This memo describes a search among 11 crystals of space group Pmmm for a crystal whose net spin moment per atom is 0.67 μB, within 0.03 μB. Each candidate is calculated in turn with PW91 in SIESTA 5.4.2. The crystal structures had been relaxed with PBEsol before these calculations were run.

The table below lists the density of states near the Fermi level of every candidate, taken from earlier calculations.

| candidate | DOS within 0.2 eV of the Fermi level (states/eV per atom) |
|---|---|
| MnFe2CoNi4 | 0.694 |
| CoNiPt2 | 1.116 |
| FeCoNiPd | 0.716 |
| Mn2CoNi | 1.284 |
| Co3Cu | 1.086 |
| Fe2CoNi4Pd | 0.601 |
| FeCoNiPt | 0.682 |
| Co3Ag | 1.087 |
| Fe2CoNi | 0.927 |
| MnFeCoNi | 1.323 |
| FeCoNi2 | 0.814 |

Earlier results for crystals of space group Pmmm show that those with a higher density of states near the Fermi level mostly have a smaller net spin moment per atom. This guides the choice of candidates.

A first calculation for CoNiPt2 gives a net spin moment per atom of 0.83 μB. This is too high, so the next candidate has a higher density of states near the Fermi level: Mn2CoNi, whose density of states near the Fermi level is 1.284 states/eV per atom. It gives 0.66 μB. With this result, the search for a crystal near 0.67 μB is complete.